### Finding the strain along [001] under uniaxial stress that gives ZrSnSe4 (C2/m) its target volume per atom

This part of the work searches over strain along [001] under uniaxial stress for ZrSnSe4 (C2/m) until its volume per atom matches 26.205 Å³ to within 0.010 Å³, using r2SCAN+D3(BJ) calculations in VASP. For now, the set of settings we can run is limited to -1, 0, +1 and +2 %.

Starting from 0 %, we get 26.102 Å³. Our current value is too low, and stretching a crystal usually gives it more volume. That tells us which side to search, so the next setting was +1 %, giving 26.210 Å³. That is within the tolerance, so the search ends here after two runs.